At which biaxial strain in the (0001) plane does the minimum direct gap of ZnCdSn2O6 (R3) reach 1.054 eV, within 0.009 eV? Calculations with PBE in CP2K are used to find out. Runs can be done only at -1, -0.5, 0, +0.5 and +1 %, and at no other settings.

At 0 %, the first result is 1.128 eV. The value is too high so far. One run is not enough to tell which direction helps, so we try -1 % next, which gives 1.202 eV. A straight line through the last two runs reaches the target at about +1.00 %. The nearest available setting is +1 %, which gives 1.037 eV. The results at 0 % and +1 % bracket the target. A run at +0.5 %, between them, gives 1.084 eV. This one has no exact answer. +0.5 % and +1 % sit next to each other and their results enclose 1.054 eV, but both are outside the tolerance. +1 % gives the closest value, 1.037 eV. Drawing a straight line between the two results, the target would be reached at around +0.82 %.